The task is to find the pressure at which InAu4Sb (F-43m) has a density of 14.7 g/cm³, to within 0.1 g/cm³. Each run uses PBEsol in VASP. Runs can only be done at 0, 2, 4, 6 and 8 GPa. Nothing in between is available.

A first run at 0 GPa gives a value of 14.2 g/cm³.

We know that pressure raises the density. With the value so far too low, the next setting to try is 4 GPa. It gives 14.7 g/cm³. The target of 14.7 g/cm³ is met within the tolerance, and the search finishes after two runs.